Using GFN1-xTB in tblite, I search for the biaxial strain in its plane at which the band gap of MoSe2 (single layer) equals 0.9 eV, within 0.1 eV. For this question, I am limited to -3, -1.5, 0, +1.5 and +3 %.

I begin at 0 %, which gives 1.3 eV. Since the result lies above the target and one run says nothing about the direction, I add a run at -3 %, which gives 1.7 eV. If I draw a straight line through the last two results, it meets the target near +3.0 %. I run the closest available setting, +3 %, and obtain 0.9 eV. I have reached the target of 0.9 eV: +3 % gives 0.9 eV, and the search needed three runs.